Calculations with PET-MAD-S 1.6 in UPET 0.3.1 are used to answer one question: at which pressure does In2Ag2Si (Cm) reach a volume per atom of 17.849 Å³, within 0.200 Å³? Only a fixed set of settings can be run: 0, 4, 8 and 16 GPa.

The first run, at 0 GPa, gives 19.888 Å³.

Here the result is too high. Since pressure lowers the volume per atom, we can tell where to look rather than guess. The next run uses 4 GPa, and it yields 18.540 Å³.

The last step went the right way but not far enough. The next run goes further, to 8 GPa, and gives 17.794 Å³.

The result lies within the tolerance, so no further runs are needed.

Between the runs, an interpolation places exactly 17.849 Å³ at about 7.71 GPa.